Which of the crystals of space group P4/nmm reaches the wanted maximum instantaneous d-shell moment

This section follows a search through 14 crystals of space group P4/nmm for a maximum instantaneous d-shell moment of 2.6 μB, with a tolerance of 0.1 μB, where each candidate was calculated in turn with PBEsol+DMFT in w2dynamics 1.1.5 on the bands of Quantum ESPRESSO 7.5. Before these calculations, all structures were relaxed with r2SCAN. DMFT describes the paramagnet at 600 K.

Known from earlier work, the maximum lasting d-shell moment of each candidate appears in the table below.

```
candidate  max. lasting moment of a d shell (μB)
NbCrN                                      0.118
ZrCoBC                                     0.131
TaNi                                       0.035
NbPd                                       0.147
CrWAsO                                     3.494
TiVC                                       0.415
TaPd                                       0.000
PtRh                                       0.190
CaMnPF                                     4.165
CrWPO                                      3.370
Cr4GaTl                                    1.371
CrWSbO                                     3.623
CoSiGe                                     0.044
TiTaN                                      0.079
```

For crystals of space group P4/nmm, previous results indicate that the maximum instantaneous d-shell moment is mostly larger when the maximum lasting d-shell moment is larger, and the search made use of this. CrWPO is taken first, and its maximum instantaneous d-shell moment comes to 3.5 μB. Being too high, the result leads to Cr4GaTl, a candidate with a smaller maximum lasting d-shell moment of 1.371 μB. Its calculation gives 2.6 μB. This is the crystal that was sought, and the search ends here.